## Tuning the in-plane stress of ZrSnO3 (R3m) by biaxial strain in the (0001) plane

The workflow varies the biaxial strain in the (0001) plane for ZrSnO3 (R3m). It stops when the calculated in-plane stress is within 0.300 GPa of -1.484 GPa. All runs use PBEsol in VASP. The available settings are limited to -1, -0.5, +0.5 and +1 %.

The first run is at +0.5 %. It gives 1.321 GPa.

The current value is too high. It is known that more stretching needs more tensile stress. The search therefore moves to -0.5 %, which gives -1.341 GPa. This value, -1.341 GPa at -0.5 %, lies within the tolerance. The search is complete after two runs.